The task is to find, among 10 crystals that contain ruthenium, a crystal whose density of states near the Fermi level is 1.46 states/eV per atom within 0.04 states/eV per atom. I run LDA in GPAW for one candidate after another. Before these calculations, I relaxed the crystal structures with a different method, r2SCAN.

The mean atomic mass is known for all candidates. The table below shows it.

| candidate | structure | mean atomic mass (u) |
|---|---|---|
| NiPtRu2 | Pmmm | 114.0 |
| RuB2 | Pmmn | 40.9 |
| Al4CuRu | C2/m | 45.4 |
| Al4Ir2Ru2Mo | P3m1 | 87.8 |
| RuMo2Si6 | P-3m1 | 51.3 |
| NiRuGe4 | R-3m | 75.0 |
| NiRu3Si3Ge | Pm | 64.8 |
| NiRu2 | P4/nmm | 86.9 |
| TiRuBi2O6 | C2/m | 66.3 |
| CoNiRuSi6 | Imm2 | 43.0 |

To pick candidates, I rely on what earlier results show for crystals that contain ruthenium: those with a higher mean atomic mass mostly have a higher density of states near the Fermi level. Starting with Al4Ir2Ru2Mo, I find 0.76 states/eV per atom. This is too low, so I take a crystal with a higher mean atomic mass next: NiPtRu2, whose mean atomic mass is 114.0 u. It gives 1.46 states/eV per atom. So this crystal is the one I wanted, and I stop here.